We want the pressure that brings the lattice parameter a of Ba2TiSnO6 (Pmm2) to 4.038 Å, with a tolerance of 0.004 Å. To find it, we run calculations with PBE in VASP 6.6.1 at several settings. For this exercise, a calculation can be done at 0, 3, 6, 9 and 12 GPa, but not in between or beyond these values.

At 0 GPa, the first calculation gives 4.110 Å. So far the result is too high. Here it helps that pressure usually shortens the lattice parameters. Following that, we move to 3 GPa, which gives 4.085 Å. From the last two results, a straight line suggests about 8.6 GPa. So we try 9 GPa, the nearest available setting. The result is 4.041 Å. This meets the target of 4.038 Å within the tolerance, which took three runs in all.